In search of the right pressure: the lattice parameter b of VBiSe4 (Cm)

For VBiSe4 (Cm), I searched for the pressure that sets its lattice parameter b to 3.540 Å, within 0.002 Å, using PBE+D3(BJ) in GPAW 26.7.0. I could only run the calculations at 0, 0.5, 1 and 2 GPa, so the answer has to come from those settings.

My first run, at 1 GPa, gives 3.528 Å. So far the value was too low. It is well established that pressure usually shortens the lattice parameters, so the next setting to try was 0.5 GPa, and it gave 3.539 Å. This falls within the tolerance, and I stopped there.